A target mean nearest-neighbour distance of 2.6609 Å for TiNbRu2 (Heusler), within 0.0020 Å, is approached by varying the pressure, with each run computed using PBEsol in GPAW 26.7.0. The search was confined to the discrete settings 0, 5, 10 and 15 GPa.

The first run, at 10 GPa, gives 2.6458 Å. 5 GPa was tried next, because the value so far was too low and pressure usually brings the atoms closer together. It gave 2.6618 Å. The result falls within the tolerance, and the search was terminated at this point. An interpolated setting of about 5.28 GPa is obtained for a value of exactly 2.6609 Å.